Targeting a prescribed Fermi velocity of Ga2TeS (P4/mmm) via the pressure

Calculations with PBEsol (VASP) are used to find the pressure that brings the Fermi velocity of Ga2TeS (P4/mmm) to 9.410 ×10⁵ m/s, within 0.020 ×10⁵ m/s. Calculations are available only at the following settings: 0, 1, 2 and 4 GPa.

An initial run at 1 GPa gives 9.500 ×10⁵ m/s.

This is above the target. A second run at 4 GPa establishes the direction and gives 9.742 ×10⁵ m/s.

From a straight line through the last two runs, the target lies at about −0.1 GPa. The run at 0 GPa, the closest available setting, gives 9.400 ×10⁵ m/s.

With this result inside the tolerance, the search concludes after three runs.